The question is at which biaxial strain in the (110) plane the in-plane stress of ZrSnPb2O6 (P4mm) comes to -2.7 GPa, within 0.3 GPa. It was answered by calculations with PBEsol using VASP 6.6.1. Results can be obtained at -1, -0.5, +0.5 and +1 %, and at no other settings.

The calculation at +1 %, the first of the series, gave 2.4 GPa. The result up to this point was too high. This, together with the fact that more stretching needs more tensile stress, led to -0.5 % being calculated next, and -1.3 GPa was obtained.

According to a straight line through the two latest results, the target lies at about -1.07 %. At -1 %, the nearest possible setting, -2.7 GPa was obtained. The target of -2.7 GPa was thus met within the tolerance, and no further runs were made.